Calculations with AM05 in SIESTA, one candidate at a time, should find which of 9 films with (010) faces has a maximum atomic spin moment of 2.657 μB within 0.090 μB. We use crystal structures that PBEsol relaxed beforehand. The following table collects the density of states near the Fermi level of the candidates, as earlier calculations give it.

```
candidate       crystal structure                     film  DOS within 0.2 eV of the Fermi level (states/eV per atom)
CoNi2Si3(010)                   –  10 Å, Co at the surface                                                      0.425
Mn2AsP(010)                Pmc2_1                    5.9 Å                                                      0.846
Fe3CoNiPd(010)               Amm2                    7.3 Å                                                      1.046
Zr2VCN2(010)                 Imm2                    6.7 Å                                                      0.336
Fe5Ni(010)                   Cmmm                    7.8 Å                                                      1.073
TiVO4(010)                   Cmmm                    6.5 Å                                                      0.313
Fe2Co(010)                   Fmmm                    7.9 Å                                                      0.935
HfTaCrN3(010)                Imm2                    8.7 Å                                                      0.287
FeCo(010)                  P2_1/m                   11.8 Å                                                      0.998
```

Earlier results for films with (010) faces guide the search. In these crystals, the maximum atomic spin moment is mostly larger when the density of states near the Fermi level is higher.

For HfTaCrN3(010), the first candidate, the calculated maximum atomic spin moment is 2.398 μB. Too low, so we pick a crystal with a higher density of states near the Fermi level, namely Zr2VCN2(010) at 0.336 states/eV per atom. It yields 0.698 μB. The value for Zr2VCN2(010) moves the wrong way. Clearly the density of states near the Fermi level is not all that counts. Since the value is too low, we choose Fe2Co(010), with a higher density of states near the Fermi level of 0.935 states/eV per atom. The calculation gives 2.715 μB. With this result, the search has found the crystal it needs.